Which pressure gives Al3InAs4 (P2/m) a mean nearest-neighbour distance of 2.595 Å? A deviation of up to 0.003 Å is accepted. The mean nearest-neighbour distance is calculated with PET-OMAD-S in UPET 0.3.1. The available settings are 0, 2.5, 5 and 7.5 GPa. No others can be computed.

A first calculation at 0 GPa gives 2.622 Å. The result is too high, and pressure usually brings the atoms closer together. So 5 GPa is the next setting. It yields 2.575 Å. Assuming a straight line through the last two runs, the target falls at about 2.9 GPa. The nearest setting, 2.5 GPa, gives 2.597 Å. That is within the tolerance, so no further run is needed. Total: three runs.